Target: a longitudinal speed of sound of 4.576 km/s, within 0.100 km/s. Candidates: 8 crystals of space group Cmmm. Each is calculated in turn with MACE-MPA-0 in MACE.

Earlier calculations give the mean nearest-neighbour distance of each candidate:

```
candidate,mean nearest-neighbour distance (Å)
InPO4,1.7855
Zr3GeO8,2.0132
Zr6CN5,2.2976
ZrW,2.8944
Mn2AlGa2,2.5892
Cu3Ir,2.6137
MnNi5,2.4975
HgPt3O6,2.0607
```

In earlier results for crystals of space group Cmmm, mean nearest-neighbour distance and longitudinal speed of sound mostly move in opposite directions. A candidate with a larger mean nearest-neighbour distance is therefore expected to have a lower longitudinal speed of sound. The search starts with MnNi5, which gives 5.969 km/s. The result exceeds the target, so a crystal with a larger mean nearest-neighbour distance follows. ZrW, with 2.8944 Å, gives 4.632 km/s. The result lies within the tolerance, so this is the crystal being sought.